Identification of a crystal with a specified band gap among crystals that contain arsenic

A crystal with a band gap of 0.47 eV, within a tolerance of 0.07 eV, is sought among 11 crystals that contain arsenic. Calculations are performed one crystal at a time, with MS2 in GPAW 26.7.0. Prior to these calculations, the structures had been relaxed using PBEsol. Known values of the mean atomic mass for all candidates are given in the following table.

```
candidate     structure  mean atomic mass (u)
Al3AsP2              Cm                  36.3
Al2AsP              R3m                  40.0
AlGa7Sb2As6          Pm                  75.5
Li2AuAsS4         P-42m                  51.8
Ga3SbAsP           P3m1                  72.8
Ga5Sb2AsN2           C2                  69.5
Cd2AsCl            P3m1                  83.8
Ga5InSb2AsP3         Pm                  72.9
Li4Cu4As3P         Amm2                  44.8
GaInSbAs           P3m1                  95.3
Al3SbAsP           P3m1                  51.4
```

In earlier results for crystals that contain arsenic, the mean atomic mass and the band gap mostly move in opposite directions: a higher mean atomic mass goes with a smaller band gap. This trend is used in selecting the next candidate.

Starting with GaInSbAs, a value of 0.00 eV was obtained. To bring the value up, the next pick had a lower mean atomic mass. It was Cd2AsCl, whose mean atomic mass was 83.8 u, and the result was 0.00 eV. As the last result is too low, Ga3SbAsP, with a lower mean atomic mass (72.8 u), was calculated next and gave 0.00 eV. Being below the target, the result points to a lower mean atomic mass. For Ga5Sb2AsN2 (mean atomic mass 69.5 u), the calculation gave 0.00 eV. Being below the target, the result points to a lower mean atomic mass. For Li2AuAsS4 (mean atomic mass 51.8 u), the calculation gave 0.44 eV. This crystal reproduces 0.47 eV within the tolerance and is therefore the one that was looked for.